This entry looks for the thickness of a film with (100) faces at which NaAlSi (P4/nmm) has an electron affinity of 3.293 eV, within 0.030 eV. The runs use r2SCAN in VASP 6.6.1. Before these calculations, each structure had been relaxed with PBEsol. The settings that can be computed are 4.1, 8.2, 12.3 and 16.4 Å.

At 8.2 Å, the first result is 3.188 eV. The value lies below the target. A second point is needed. At 12.3 Å, the result is 3.273 eV. This lies close enough to the target of 3.293 eV. The search stops after two runs.